For GaS (P6_3/mmc), the electron affinity should be 4.035 eV, within 0.010 eV. Which number of layers gives this? LDA calculations in CP2K are used to find out. Runs are possible only at 1, 2, 3 and 4 layers.

The calculation at 4 layers comes first. It gives 4.065 eV.

Run one used an end setting and came out too high. That leaves settings on one side only. Next is 3 layers, which gives 4.035 eV. This is within the tolerance of the target value. We stop here after two runs.